At what pressure does the volume per atom of Bi2Te3 (R-3m) reach 31.0 Å³, within 0.1 Å³? Calculations with PBEsol in VASP answer this question. The available runs are limited to 0, 1, 2 and 3 GPa.

At 0 GPa, the calculation yields 32.3 Å³. At this stage the value is too high. Because pressure lowers the volume per atom, the search moves to 2 GPa. The result is 31.1 Å³. The tolerance is satisfied. The search therefore ends.